### Which of the crystals that contain cadmium reaches the wanted minimum direct gap

Target: a minimum direct gap of 0.32 eV ± 0.08 eV, among 13 crystals that contain cadmium. Each minimum direct gap is calculated individually with PBEsol in Elk. Before these calculations, all structures had been relaxed with PBE. The mean atomic mass of each candidate is already known:

| candidate | structure | mean atomic mass (u) |
|---|---|---|
| MgCdS2 | R3m | 50.2 |
| Zn3CdSe2S2 | P3m1 | 66.3 |
| CsCdCl3 | cubic perovskite | 70.3 |
| Cd5Te3Se2 | I-4m2 | 110.3 |
| CdF2 | fluorite | 50.1 |
| RbCdCl3 | cubic perovskite | 60.8 |
| ZnCd3Se4 | P-43m | 89.8 |
| CdS | NiAs type | 72.2 |
| CdZnS2 | R3m | 60.5 |
| CdS | P6_3mc | 72.2 |
| CdSiAs2 | I-42d | 72.6 |
| Cd2SeS | P3m1 | 84.0 |
| KCdCl3 | cubic perovskite | 51.6 |

Previous results for crystals that contain cadmium show mean atomic mass and minimum direct gap moving in opposite directions in most cases, with a higher mean atomic mass usually paired with a smaller minimum direct gap. This guides the selection. Starting with KCdCl3, we obtain a minimum direct gap of 2.29 eV. The result is above the target. We move to a higher mean atomic mass and try ZnCd3Se4 (89.8 u), which gives 0.50 eV. Above the target, so the search turns to a higher mean atomic mass. Cd5Te3Se2, at 110.3 u, yields 0.32 eV. With this result, the sought crystal is found and the search is complete.